Selection among crystals of three elements by volume per atom

Calculations with PET-OMat-S in UPET are carried out on 12 crystals of three elements, one at a time, to find one with a volume per atom of 15.9 Å³, within 0.4 Å³. For all candidates, the mean atomic mass is available in advance. The values are as follows.

```
candidate          mean atomic mass (u)
Co2NiIr (P3m1)                       92
CaMg2N2 (P-3m1)                      23
Ti3N2O3 (Cmc2_1)                     27
SrRhGe3 (I4mm)                       82
Pt2NCl (P-4m2)                      110
AlGaBi2 (P-4m2)                     129
VWO4 (Pnc2)                          50
BaZn2P2 (I4/mmm)                     66
ErTiC4 (Pmmm)                        44
Ti2SnB (P6_3/mmc)                    56
GaNi9Ge2 (P-3m1)                     62
Zr3Hf2N5 (Immm)                      70
```

In earlier results for crystals of three elements, those with a higher mean atomic mass have mostly shown a larger volume per atom. The search makes use of this relation when selecting candidates. The search begins with AlGaBi2. Its volume per atom is calculated to be 33.8 Å³. The value lies above the target. The search therefore moves to ErTiC4, whose mean atomic mass of 44 u is lower, and obtains 9.4 Å³. A straight line through the last two results places the target at a mean atomic mass of about 67 u. Of the remaining candidates, BaZn2P2 comes closest, at 66 u, and gives 21.8 Å³. From the last two results, a linear estimate indicates a mean atomic mass of approximately 56 u. The next candidate is therefore Ti2SnB (56 u), with the result 16.2 Å³. With this result the search is complete after four runs. The crystal matches 15.9 Å³ within the tolerance.